PET-OMat-S calculations in UPET are used to find, among 11 crystals that contain manganese, one with a density of 7.285 g/cm³. A result within 0.400 g/cm³ counts as a match. Candidates are calculated one by one. Each candidate is listed below with its mean atomic mass, which is already known.

```
candidate           mean atomic mass (u)
MnFe2Co (P4/mmm)                      56
MnCoNi3Pt3 (Pmm2)                    109
Mn2Fe3Ni4Pt3 (Pm)                     91
Mn2FeNi12Pt (Pmmm)                    67
ZrMnCrOs (I-4m2)                      97
Mn4FeNi5 (P4/mmm)                     57
Mn3Ge (Fm-3m)                         59
CaMnI2F2 (R-3m)                       64
MnFe2Ni3 (C2/m)                       57
Ti2MnPbO6 (R3)                        45
Y3MnO6 (P-62m)                        42
```

For crystals that contain manganese, the mean atomic mass and the density mostly rise together. Earlier results show this. The choice of the next candidate follows it. The first candidate is MnFe2Ni3. Its density comes out at 8.301 g/cm³. Too high. Ti2MnPbO6 is chosen next for its lower mean atomic mass of 45 u. The result is 6.227 g/cm³. A straight line through the last two results puts the target at a mean atomic mass of about 51 u. Of the candidates left, MnFe2Co comes nearest, with 56 u. It gives 8.290 g/cm³. Search closed without a match after three runs. The results so far and the search rule put the wanted mean atomic mass between 45 u and 56 u. No untried candidate has a mean atomic mass in that interval. The closest result was that of MnFe2Co, at 8.290 g/cm³.